The aim is to find the share of Se replaced by Te at which Cd4SeS3 (P3m1) has a lattice parameter a of 4.1912 Å, to within 0.0030 Å. Calculations were performed with PBEsol using VASP. Results exist for the settings 0, 33.3, 66.7 and 100 % only. Intermediate settings were not computed.

Starting at 66.7 %, the value obtained is 4.2155 Å. The value is too high, and a single point does not indicate the direction of change. A second run at 33.3 % gives 4.1930 Å. The result is close enough to 4.1912 Å, so no further runs are needed. The search took two runs.